For HfSnSe3S (P3m1), we seek the pressure at which the mean nearest-neighbour distance comes to 2.6316 Å within 0.0020 Å, using PBE+D3(BJ) calculations in GPAW. Calculations are available only at 0, 1.5, 3 and 4.5 GPa, so the answer must be chosen from these settings.

Starting at 0 GPa gives 2.6539 Å. The value so far is too high. Since pressure usually brings the atoms closer together, the next run uses 1.5 GPa, which gives 2.6427 Å. A linear estimate from the last two results puts the target at about 3.0 GPa, so the run is made at 3 GPa, the closest setting available, and gives 2.6327 Å. The result is within the tolerance, which ends the search after three runs.